Finding a prescribed mean nearest-neighbour distance within crystals of two elements

Among 9 crystals of two elements, we seek one with a mean nearest-neighbour distance of 2.3754 Å (within 0.0400 Å). Candidates are calculated singly, with PBEsol in Quantum ESPRESSO, until one meets this. As a guide, the table below shows the mean atomic mass of each candidate, known beforehand.

\begin{tabular}{lrr}
\hline
candidate & structure & mean atomic mass (u) \\
\hline
CoTe2 & Pa-3 & 104.7 \\
AgPb3 & Cu3Au type & 182.4 \\
Mn3N & P-6m2 & 44.7 \\
GaN & R-3m & 41.9 \\
AgIr & Cmmm & 150.0 \\
Ti3Sn & Pmmn & 65.6 \\
Si3Ge & Cm & 39.2 \\
Hf2Ga & I4/mcm & 142.2 \\
LaBe & CsCl type & 74.0 \\
\hline
\end{tabular}

Among crystals of two elements, a higher mean atomic mass has mostly gone together with a larger mean nearest-neighbour distance in earlier results, and this is used to choose among the candidates.

1. The first candidate is Ti3Sn, whose mean nearest-neighbour distance comes out as 2.8131 Å.
2. As the result lies above the target, the next choice is Si3Ge, with a lower mean atomic mass of 39.2 u. It gives 2.3503 Å.

This crystal meets the requirement, and the search is complete.